# Finding a crystal with a chosen band gap among crystals that contain tin

The question: which of 15 crystals that contain tin has a band gap of 2.963 eV, within 0.100 eV? The band gap is calculated with PBEsol in GPAW, one candidate at a time. Before these calculations, all structures had been relaxed with PBE. The candidates and their known mean atomic mass:

| candidate | structure | mean atomic mass (u) |
|---|---|---|
| Mn2CoSn | F-43m | 71.88 |
| Ge2SnS3 | C2/m | 60.02 |
| Si3Ge2SnC2 | Pm | 46.53 |
| Si2GeSnO8 | R3m | 31.29 |
| SiGe2Sn3O12 | P2 | 40.08 |
| MnNi2Sn | Heusler | 72.76 |
| PtSn4 | Ccce | 133.98 |
| GeSnO4 | Pmmm | 42.56 |
| TiCo2Sn | Heusler | 71.11 |
| SnPSe3 | P2_1/c | 77.32 |
| NiAg2Sn | Heusler | 98.29 |
| SiGeSn2O8 | I-4 | 38.84 |
| SrHf2SnO6 | Amm2 | 65.93 |
| Si3Sn | R3m | 50.74 |
| Si2Ge3SnN8 | Pm | 36.06 |

Earlier results for crystals that contain tin show a trend. Those with a higher mean atomic mass mostly have a smaller band gap. We use this to guide the choice.

We calculate Si3Ge2SnC2 first. Its band gap is 0.000 eV. The last result is too low. So the next candidate has a lower mean atomic mass: Si2GeSnO8, at 31.29 u. It gives 2.998 eV. That crystal meets the target of 2.963 eV. The search ends after two runs.